Which of 9 crystals that contain indium has a minimum optical phonon frequency of 52.8 cm⁻¹, within 4.0 cm⁻¹? The minimum optical phonon frequency is calculated with PBE in Quantum ESPRESSO, one candidate at a time. Earlier calculations give the mean nearest-neighbour distance of each candidate, listed in the table below.

| candidate | structure | mean nearest-neighbour distance (Å) |
|---|---|---|
| InPt3 | Cu3Au type | 2.863 |
| Sc3InN4 | C2/m | 2.239 |
| YInN2 | P4/mmm | 2.411 |
| In3As2P | P3m1 | 2.628 |
| Cs2NaInCl6 | Fm-3m | 2.830 |
| GaInSbP | Pmm2 | 2.556 |
| InHF2 | P4/mmm | 1.991 |
| ScIn2N3 | P-3m1 | 2.305 |
| InAuTeSe | P3m1 | 2.674 |

Earlier results for crystals that contain indium show that those with a larger mean nearest-neighbour distance mostly have a lower minimum optical phonon frequency, and this guides the choice. As a first candidate, ScIn2N3 gives 102.0 cm⁻¹. That is too high, so the next candidate should have a larger mean nearest-neighbour distance: In3As2P, with 2.628 Å. It gives 39.5 cm⁻¹. Drawing a straight line through the last two results gives a mean nearest-neighbour distance of about 2.559 Å. The closest remaining candidate is GaInSbP, at 2.556 Å, which gives 53.2 cm⁻¹. Here the search ends, since this is the crystal we wanted.